## Screening films with (10-10) faces for a chosen ionisation energy

Among 11 films with (10-10) faces, one with an ionisation energy of 5.10 eV, within 0.03 eV, is sought. Candidates are calculated one at a time with HSE03 in VASP 6.6.1. All structures had first been relaxed, using PBEsol. Earlier calculations give the band gap of each candidate:

```
candidate	crystal structure	film	band gap (eV)
HgTe(10-10)	wurtzite	8.0 Å	1.13
InAs(10-10)	wurtzite	14.9 Å	0.92
CdTe(10-10)	wurtzite	15.9 Å	1.78
AlF3(10-10)	R-3c	7.1 Å	8.00
CuH(10-10)	wurtzite	12.2 Å	1.21
AlAs(10-10)	wurtzite	10.4 Å	2.03
Al2Ga2In2As3P3(10-10)	–	7 Å, P at the surface	1.76
Al2Ga2In2Sb3As3(10-10)	–	7 Å, Sb at the surface	0.62
SiC(10-10)	P6_3mc	8.0 Å, H-capped	3.53
Pb3SeS2(10-10)	P-3m1	11.0 Å	1.15
AlGaInAs3(10-10)	–	7 Å, As at the surface	1.44
```

Earlier results for films with (10-10) faces show that those with a larger band gap mostly have a higher ionisation energy. This guides the choice.

1. First comes AlF3(10-10), which gives 11.30 eV.
2. This is above the target. A candidate with a smaller band gap should help, and HgTe(10-10) has one, at 1.13 eV. Its result is 5.17 eV.
3. The value is too high, so InAs(10-10) is tried next for its smaller band gap of 0.92 eV. It gives 5.09 eV.

This crystal is the one looked for, found after three runs.